### Selecting from crystals that contain zinc by Grüneisen parameter

This section identifies which of 8 crystals that contain zinc has a Grüneisen parameter of 0.733, within 0.040. We calculated candidates one by one with PBEsol in Quantum ESPRESSO 7.5. Earlier calculations give the Debye temperature of every candidate. These values are listed below.

```
candidate   structure  elastic Debye temperature (K)
ZnCO3            R-3c                         554.34
ZnGeN2            R3m                         535.27
HgZnTe2           R3m                         167.94
MgZnSeS           R3m                         287.62
ZnHgS2            R3m                         224.84
Ca2ZnN2        I4/mmm                         478.48
MgZnSe2          P3m1                         244.51
VZn3       Cu3Au type                         439.71
```

The choice of candidates followed a trend from earlier results for crystals that contain zinc. In these, the Debye temperature and the Grüneisen parameter mostly rise together.

The first calculation, for ZnCO3, gives 1.481. The value is too high. The next candidate, MgZnSeS, has a lower Debye temperature of 287.62 K and gives 0.711. Its value matches 0.733 within the tolerance, so this crystal is the one we looked for.